We looked for the thickness of a film with (10-10) faces that brings the minimum direct gap of ZnS (wurtzite) to 2.145 eV, with a tolerance of 0.010 eV, using PBEsol in GPAW 26.7.0. The structures we used were relaxed beforehand with a different method, PBE. Only the settings 6.7, 10, 13.3 and 16.7 Å were possible for the runs.

The first run, at 13.3 Å, gives 2.081 eV. Since this is too low and we do not yet know which way the value changes, we also ran 16.7 Å, which gives 2.045 eV. That step made things worse, so we turned around and ran 6.7 Å, which gives 2.275 eV. The target lies between the results at 6.7 Å and 13.3 Å, so we tried 10 Å, which lies between them. It gives 2.144 eV. This meets the target: at 10 Å, the value is 2.144 eV, which is close enough to 2.145 eV. We needed four runs in total.